At which share of Sc replaced by Ni does the density of ScAl (CsCl type) come to 4.31 g/cm³, within 0.10 g/cm³? Calculations with PBEsol in VASP answer the question. For this question, the data set offers runs at 0, 25, 50, 75 and 100 % and nowhere else.

We start at 100 % and obtain 6.06 g/cm³. A value that is too high at the outermost setting leaves only one direction open. The search therefore tries 75 % next and obtains 5.03 g/cm³.

From a linear estimate through the last two points, the target lies near 58 %. We take 50 %, the nearest setting, and get 4.27 g/cm³. That matches the target of 4.31 g/cm³ within the tolerance, and the search ends after three runs.